We search for the biaxial strain in the (0001) plane that gives GaInS3 (R3c) a volume per atom of 19.51 Å³ within 0.07 Å³. The volume per atom is calculated with PBEsol in the unnamed plane-wave code. Only the settings -3, -1.5, 0, +1.5 and +3 % are available for calculation.

At 0 %, the first run yields 19.85 Å³. The last result was too high. The relevant physical fact is that stretching a crystal usually gives it more volume. Accordingly, -3 % was chosen next. This run gave 19.14 Å³. A linear estimate from the last two runs places the target near -1.4 %. The run at -1.5 %, the nearest available setting, gives 19.50 Å³. This result matches the target of 19.51 Å³ within the tolerance. The search ends here, after three runs.